The aim is to find the pressure at which the volume per atom of Cd (hcp) reaches 20.203 Å³, within 0.060 Å³. Calculations with PBEsol in VASP 6.6.1 are used to answer this. Calculations are available only at the settings 0, 1, 2, 3 and 4 GPa.

The search begins at 0 GPa, where the result is 20.772 Å³.

The value so far is too high. Since pressure lowers the volume per atom, the next run used 2 GPa, which gave 20.165 Å³.

That result is within the tolerance, and the search is complete after two runs.

Between the runs, an interpolated estimate gives about 1.87 GPa as the setting for exactly 20.203 Å³.